Among 8 sheets that contain aluminium, which one has an electron affinity of 1.31 eV, within 0.06 eV? To answer this, we calculate the electron affinity with PBE0@PBE in GPAW 26.7.0, one candidate after another. Before these calculations, all structures were relaxed with PBEsol. We begin with known results. Earlier calculations provide the band gap of each candidate, as listed below.

```
candidate   band gap (eV)
AlN                   4.8
AlBN2                 5.3
AlBAs2                2.9
Al6Se5S               3.4
Al4Ga2Se5S            3.6
AlBSb2                2.0
AlBP2                 3.0
NaAlI4                3.4
```

The choice is guided by a trend. For sheets that contain aluminium, those with a larger band gap mostly show a smaller electron affinity.

A first calculation, for NaAlI4, gives an electron affinity of 3.48 eV. The result lies above the target. We therefore turn to a crystal with a larger band gap: AlBN2, at 5.3 eV. Its value is 1.34 eV. This is the crystal we were looking for.